# Adjusting strain along [010] under uniaxial stress to reach a target transverse strain for Ti2W5 (C2/m)

We sought the strain along [010] under uniaxial stress at which the transverse strain of Ti2W5 (C2/m) reaches -0.50 %, within 0.05 %, using PBEsol calculations in VASP. Runs are available at -1.6, -0.8, +0.8 and +1.6 % and at no other settings.

The initial setting of -1.6 % results in 0.51 %. Given that a crystal that is stretched in one direction usually shrinks across it, and that the value found so far is too high, the search continues at -0.8 %. The result there is 0.25 %. The last two values, joined by a straight line, point to about +1.51 %. Since +1.6 % is the closest available setting, it was used next and gives -0.48 %. This lies within the tolerance, and the search ends here.